Here we search for the thickness of a film with (10-11) faces that brings the minimum direct gap of MgSiO3 (R-3) to 3.306 eV, to within 0.030 eV. Each trial is a calculation with LDA in Quantum ESPRESSO 7.5. Only 3.9, 7.8, 11.7 and 15.6 Å are available as settings for the runs, and any answer must be chosen from among them.

At 11.7 Å, the starting point of the search, the result is 3.467 eV. So far the result is too high. With only one point we do not know which way the setting should move, so a second run at 3.9 Å follows, giving 2.935 eV.

Because the target is somewhere between the values at 3.9 Å and 11.7 Å, the next step is 7.8 Å, which yields 3.325 eV. This is close enough to 3.306 eV to count as a match, so no further runs are needed. In total we made three runs.